I looked for the biaxial strain in the (001) plane that brings the minimum direct gap of ScAl2GaN4 (P-42m) to 3.15 eV, within 0.01 eV, using PBEsol in VASP 6.6.1. Keep in mind that runs are only possible at 0, +1.2, +2.4 and +3.6 %, so the answer has to be one of those settings.

The first setting tried is 0 %, which gives 3.35 eV. That first value was too high, and because it came from the setting at the edge of the range, there's just one direction left to try. +2.4 % came next and gave 3.15 eV. Good enough, as it's inside the tolerance, and the search ends there.